The question was which of 9 crystals of space group Imm2 had a bulk modulus of 278 GPa, within 5 GPa. We calculated the bulk modulus one candidate at a time, with SevenNet-0 in SevenNet.

The formation energy of every candidate was already known from earlier calculations. Here they are.

| candidate | formation energy (eV/atom) |
|---|---|
| Al4BSb2As3 | -0.18 |
| CuAuSn2 | -0.11 |
| Ti4WCN4 | -1.30 |
| PtW3Si5 | -0.43 |
| Mg2Zn2SiGeO8 | -2.16 |
| TiTaMo2 | -0.30 |
| NaLi2Lu3Rh3Sb3 | -0.67 |
| TaNbAsP | -0.74 |
| MnCoSn2 | -0.08 |

The choice followed earlier results for crystals of space group Imm2. In these, the bulk modulus was mostly lower where the formation energy was higher. We started with PtW3Si5. It gave 198 GPa. The result was below the target. We chose Ti4WCN4, whose formation energy was lower at -1.30 eV/atom. It gave 278 GPa. That was within the tolerance, so this crystal was the one sought. No more crystals were tried.